The question is at which biaxial strain in the (001) plane the volume per atom of Ga2In2Sb3As (Cm) reaches 30.48 Å³, within 0.03 Å³. Calculations with r2SCAN in the unnamed code answer it. Calculations are available only at 0, +0.5, +1 and +1.5 %, so the answer must be chosen from these settings.

The first run, at 0 %, gives 30.28 Å³. It is known that stretching a crystal usually gives it more volume. The present value is too low, so the search moves to +1 % and obtains 30.63 Å³. From a linear estimate based on the last two runs, the target should lie near +0.57 %. The run at +0.5 %, the nearest available setting, gives 30.47 Å³. The result is within the tolerance, which ends the search after three runs.